Target: a minimum direct gap of 3.685 eV, within 0.090 eV. Candidates: 10 crystals that contain niobium. Method: SCAN in GPAW, one candidate per run. The crystal structures were relaxed with PBEsol beforehand.

Below, each candidate appears with its known mean atomic mass.

```
candidate          mean atomic mass (u)
NaLiNb2O6 (R3)                     31.2
K2TaNbO6 (Fm-3m)                   44.8
LuNbO4 (P-4m2)                     55.3
TaNbN2 (Imm2)                      75.5
YNbO4 (P-4m2)                      41.0
Cs2TaNbO6 (Fm-3m)                  63.6
NbInC2 (P6_3mc)                    57.9
KBaZrNbO6 (F-43m)                  45.7
LuNbSi2O8 (I-4m2)                  37.7
Rb2TaNbO6 (Fm-3m)                  54.1
```

This trend holds for crystals that contain niobium in earlier results: a higher mean atomic mass mostly means a smaller minimum direct gap. It guides the next choice.

A first calculation, for Cs2TaNbO6, gives 1.989 eV. Since the value is too low, we try LuNbSi2O8. Its mean atomic mass of 37.7 u is lower. The result is 3.441 eV. The last two results suggest, by a linear estimate, a mean atomic mass of about 33.3 u. NaLiNb2O6 is closest among those left, at 31.2 u. It yields 3.693 eV. It meets the target within the tolerance. The search ends after three runs.